### Tuning the mean nearest-neighbour distance of Ca2TeSe (R-3m) through the biaxial strain in the (10-10) plane

Here the task is to find which biaxial strain in the (10-10) plane gives Ca2TeSe (R-3m) a mean nearest-neighbour distance of 3.046 Å, within 0.003 Å, and PBE calculations in CP2K do the work. Now, runs can be done at -3, -2, -1 and 0 %, but not at any other setting.

First we try 0 %. That gives 3.067 Å. The value so far is too high, and since stretching a crystal usually moves its atoms apart, the next setting to try is -2 %, which gives 3.026 Å. The linear estimate from the last two runs is about -1.0 %. We take -1 %, as close as we can get, which gives 3.046 Å. That is within the tolerance of the target, so the search stops here.